## Finding the biaxial strain in the (0001) plane that gives CsHgAs3O6 (R3) a chosen band gap

Calculations with PBEsol in VASP 6.6.1 locate the biaxial strain in the (0001) plane at which the band gap of CsHgAs3O6 (R3) comes to 1.585 eV, accepting a deviation of 0.010 eV. We compute this quantity only at -1, 0, +1 and +2 %.

The search begins at 0 %, which yields 1.509 eV. This is too low, and a single run does not show which way to go, so we add a second run at +1 %, which gives 1.431 eV. A linear estimate from the last two runs puts the target near −1.0 %, so we run at −1 %, the closest available setting, and obtain 1.581 eV. This result lies within the tolerance, and the search ends.